## Finding the pressure at which Al2GaAs3 (Imm2) reaches a chosen volume per atom

For Al2GaAs3 (Imm2), the question is what pressure gives a volume per atom of 21.7 Å³, within 0.1 Å³. Runs at different settings were calculated in UPET 0.3.1 with PET-OMAD-S+D3(BJ). Calculations can only be carried out at the following settings: 0, 1.5, 3, 4.5 and 6 GPa.

Starting at 0 GPa, the calculated value is 22.2 Å³.

The current result is too high. From physics it is known that pressure lowers the volume per atom. Following this, the next run used 1.5 GPa and gave 21.7 Å³.

With this value inside the tolerance, the search is finished.